## Searching crystals of three elements for a target minimum direct gap

This section searches 15 crystals of three elements for one whose minimum direct gap is 3.533 eV, within 0.100 eV. Each candidate is calculated in turn with PBE in CP2K. For each candidate, the formation energy is already known from earlier calculations and is given below.

| candidate | structure | formation energy (eV/atom) |
|---|---|---|
| TiSiO4 | P2_1 | -2.811 |
| VGaO4 | P-42_1m | -1.962 |
| Tl5ICl4 | P4/mmm | -0.954 |
| AlGa4N5 | I-4m2 | -0.673 |
| NaLiSi2 | Imm2 | 0.266 |
| ScBiO3 | cubic perovskite | -1.974 |
| LuTaO4 | Cmmm | -3.186 |
| CsRbAu2 | P4/mmm | -0.253 |
| Y2AlN3 | P-3m1 | -1.420 |
| Al2In3N5 | R3m | -0.399 |
| GaAlN2 | Pmc2_1 | -0.944 |
| ScAgO2 | R3m | -2.181 |
| Na3AuO | Pm-3m | -0.823 |
| AlCuS2 | I-42d | -0.867 |
| Mg3ZnO4 | C2/m | -2.338 |

Since earlier results for crystals of three elements show that those with a higher formation energy mostly have a smaller minimum direct gap, the formation energy of each candidate offered a guide to where its minimum direct gap would lie. The first result is that of CsRbAu2: 1.764 eV. The result lies below the target. The next candidate therefore has a lower formation energy: VGaO4, at -1.962 eV/atom, which gives 0.797 eV. The result for VGaO4 moved away from the target, against the rule of thumb, so the formation energy is not all that counts. The search continues. With the value too low, a candidate with a lower formation energy follows. TiSiO4, whose formation energy is -2.811 eV/atom, gives 3.603 eV. This crystal is the one that was looked for, and the search ends after three runs.